The task was to find, among 12 crystals that contain cadmium, one whose maximum zone-centre phonon frequency without LO shift was 344 cm⁻¹ within 6 cm⁻¹. Candidates were calculated one at a time with PET-MAD-S 1.6+D3(BJ) in UPET. Each candidate's volume per atom, taken from earlier calculations, is given in the table.

| candidate | structure | volume per atom (Å³) |
|---|---|---|
| CdHgI4 | C2/m | 36.1 |
| Cd2SeS | P-4m2 | 26.6 |
| GaCd2AuS4 | I-42m | 22.9 |
| CdHgCl4 | P-4m2 | 25.3 |
| CdCl2 | R-3m | 24.7 |
| Cd4HgTe4Se | Imm2 | 33.3 |
| Zn2Cd2SeS3 | R3m | 22.8 |
| ZnCd4Te4Se | I-4m2 | 31.9 |
| CdCu2SiSe4 | I-42m | 22.0 |
| Cd6TeSe2S3 | Cm | 27.5 |
| Zn2Cd3Te5 | R3m | 31.8 |
| Zn2CdHgSe4 | R3m | 25.5 |

The choice was guided by earlier results for crystals that contain cadmium: a larger volume per atom mostly went with a lower maximum zone-centre phonon frequency without LO shift. The first candidate was Cd2SeS, with a maximum zone-centre phonon frequency without LO shift of 256 cm⁻¹. To bring the value up, we picked CdCu2SiSe4, with a smaller volume per atom of 22.0 Å³, and obtained 404 cm⁻¹. The linear estimate pointed to a volume per atom of about 23.9 Å³. Among the remaining candidates, CdCl2 was nearest with 24.7 Å³, and it gave 235 cm⁻¹. Following a straight line through the last two points to a volume per atom of about 23.0 Å³, we chose GaCd2AuS4 (22.9 Å³). The result was 343 cm⁻¹. This crystal was the one sought, which ended the search.